Search among crystals of space group P3m1 that contain arsenic for a target lattice parameter a

Among 9 crystals of space group P3m1 that contain arsenic, I searched for one whose lattice parameter a equals 4.32 Å to within 0.03 Å, using PBEsol calculations in GPAW, one candidate at a time.

The table below gives the known mean atomic mass for every candidate.

```
candidate,mean atomic mass (u)
Y2AsN,66.7
AlIn7Sb5As3,104.0
SiPbAs2,96.3
Ga2InSb2As,95.5
MnCd3As2I2,99.5
Sc2AsN,44.7
Al2SbAs,62.7
La2AsN,91.7
BeGeAs2,57.9
```

In earlier results for crystals of space group P3m1 that contain arsenic, the ones whose mean atomic mass is higher mostly have a lattice parameter a that is larger. This trend, which I apply only within crystals of space group P3m1 that contain arsenic, guided the choice.

For the first candidate, Sc2AsN, the calculation gives 3.74 Å.

Since the result falls short of the target, the next candidate has a higher mean atomic mass. I took La2AsN (91.7 u) and obtained 4.22 Å.

From a linear estimate based on the last two results, the target corresponds to a mean atomic mass near 101.5 u. The closest remaining candidate is MnCd3As2I2, with 99.5 u. Its result is 4.45 Å.

Drawing a straight line through the two most recent results gives a mean atomic mass of roughly 95.1 u. I therefore calculated Ga2InSb2As (95.5 u), the nearest candidate left, and obtained 4.32 Å.

With this result, the crystal meets the target value 4.32 Å, and no further candidates were needed.